# Solving for the share of S replaced by Te at which SiS2 (Ibam) reaches a target band gap

The share of S replaced by Te is varied for SiS2 (Ibam). The aim is a band gap of 0.950 eV, with a tolerance of 0.100 eV. VASP computes each run with optPBE-vdW. The search is limited to the settings 0, 25, 50, 75 and 100 %.

We start at 25 %. The result is 1.786 eV.

The value is too high. With one run, the direction is unclear. We add a run at 50 %, with result 0.991 eV.

That lies within the tolerance. The search took two runs.